# Transverse speed of sound of crystals of space group R-3m: locating a target value

Which of the 9 crystals of space group R-3m has a transverse speed of sound of 2.994 km/s, within 0.080 km/s, is found by calculating candidates in turn with PET-OMat-S in UPET.

Previous calculations provide the mean nearest-neighbour distance of all candidates. They are collected in the following table.

```
candidate  mean nearest-neighbour distance (Å)
La4Se3                                    3.03
TaCrN2                                    2.11
MnCo2Ni2                                  2.48
MgGeN2                                    2.10
Co3Pd                                     2.50
Zr3HfN4                                   2.28
AuIrS2                                    2.33
Na3Ag3As2                                 2.80
RuMoN2                                    2.15
```

In earlier results for crystals of space group R-3m, the mean nearest-neighbour distance and the transverse speed of sound mostly move in opposite directions: a larger mean nearest-neighbour distance, a lower transverse speed of sound. This trend guides the search among the candidates. Zr3HfN4 is calculated first and gives 3.863 km/s. Too high, so a larger mean nearest-neighbour distance is chosen: Co3Pd, at 2.50 Å. Result: 3.020 km/s. The result is within the tolerance, so this is the crystal that was looked for.